Which of the crystals that contain palladium has the wanted formation energy

The search covers 15 crystals that contain palladium for a formation energy of -0.83 eV/atom, within 0.03 eV/atom. Each candidate is run separately with PBEsol in VASP. From earlier calculations, the candidates have the following volumes per atom:

| candidate | volume per atom (Å³) |
|---|---|
| CoNi3Pd4 (R-3m) | 12.72 |
| NiPd (P4/mmm) | 12.60 |
| AgAu2Pd2Pt (Amm2) | 15.73 |
| MnNi2Pd (R3m) | 11.76 |
| Ti2ZnPd (P4/mmm) | 15.10 |
| Fe3Ni7PdPt (Pmmm) | 11.46 |
| AuPd (CsCl type) | 15.78 |
| CoPdSi4 (I4_1/amd) | 13.99 |
| MnPd2Sn (Heusler) | 15.80 |
| CuPdSn2 (R3) | 19.10 |
| Mg3Pd (Cu3Au type) | 17.97 |
| CoPd5Si2Ge (Amm2) | 13.71 |
| Fe3Pd (P-3m1) | 12.43 |
| TaPd3 (P6_3/mmc) | 14.96 |
| Cs2Pd3S4 (Fmmm) | 25.93 |

Since a larger volume per atom has mostly meant a lower formation energy for crystals that contain palladium in earlier results, the next candidate is picked by its volume per atom.

First up is CoPdSi4, at -0.46 eV/atom. To come down, the next choice is CuPdSn2, whose volume per atom of 19.10 Å³ is larger. It gives -0.31 eV/atom. Against the rule of thumb, CuPdSn2 lands further from the target. The volume per atom alone does not decide the result, and the search continues. To come down, the next choice is Cs2Pd3S4, whose volume per atom of 25.93 Å³ is larger. It gives -0.81 eV/atom. That matches the target of -0.83 eV/atom, so this is the crystal sought, found after three runs.